**Search over biaxial strain in the (010) plane for a prescribed mean nearest-neighbour distance of VWSi2 (Pmm2)**

To identify the biaxial strain in the (010) plane giving a mean nearest-neighbour distance of 2.491 Å (tolerance 0.001 Å) for VWSi2 (Pmm2), we performed PET-OMAD-S calculations in UPET 0.3.1 at several settings. Runs are available at 0, +1.2, +2.4 and +3.6 % and at no other settings.

At 0 %, the calculated value is 2.497 Å. Since the first run was made at an extreme setting and the value obtained was too high, the remaining settings all lie on one side. Of these, +1.2 % is the next, and it gives 2.492 Å. This meets the target within the tolerance, and the search is therefore complete.